**Finding the thickness of a film with (001) faces that gives BaI2 (Pnma) a chosen ionisation energy**

Our goal: tune the thickness of a film with (001) faces until the ionisation energy of BaI2 (Pnma) comes to 7.10 eV, to within 0.04 eV. Each run is an rSCAN calculation done in GPAW. Before any of this, the structures had already been relaxed with PBE. The list of possible settings is short: 5.4, 10.8, 16.3 and 21.7 Å. Nothing outside that list can be run.

The first run is at 21.7 Å, and it gives 6.12 eV.

Since the first run sat at one end of the range and its value was already too low, there is only one direction left to go. So we move to 16.3 Å, which gives 6.27 eV.

We moved in the right direction but fell short. The next run is further on, at 10.8 Å, and gives 6.97 eV.

That step went the right way but not far enough, so we go on to 5.4 Å. It gives 7.08 eV.

This result is close enough to the target of 7.10 eV, which ends the search.